**The maximum zone-centre phonon frequency without LO shift of crystals of space group R3m that contain nitrogen and a search for a set value**

There are 10 crystals of space group R3m that contain nitrogen to choose from. We want one with a maximum zone-centre phonon frequency without LO shift of 916.5 cm⁻¹, give or take 20.0 cm⁻¹. We calculate one candidate at a time with LDA in CP2K.

Below is the volume per atom of each candidate. These numbers are from earlier calculations.

```
candidate  volume per atom (Å³)
AlIn3Sb3N                  26.4
AlBN2                       8.0
Ga2PN                      15.3
AlInSbN                    20.8
InAlN2                     12.6
ZnSiN2                     10.2
ScInN2                     14.5
GaBAsN                     12.4
GaBN2                       8.4
BN                          8.7
```

For crystals of space group R3m that contain nitrogen, earlier results show that the volume per atom and the maximum zone-centre phonon frequency without LO shift mostly move in opposite ways. So a larger volume per atom points to a lower maximum zone-centre phonon frequency without LO shift. I chose candidates with this in mind.

Our first candidate is InAlN2, with a calculated maximum zone-centre phonon frequency without LO shift of 728.9 cm⁻¹.

The value is too low, so the next crystal needs a smaller volume per atom. We try GaBN2 (8.4 Å³) and get 1087.8 cm⁻¹.

The last two results give a linear estimate of about 10.4 Å³ for the volume per atom. Among those left, ZnSiN2 is nearest, at 10.2 Å³. It gives 1015.9 cm⁻¹.

Fitting a straight line to the last two results, we expect the target at a volume per atom of about 12.7 Å³. The best match left is GaBAsN, with 12.4 Å³. This gives 929.9 cm⁻¹.

This result is within the tolerance, so the search is over. This is the crystal we wanted.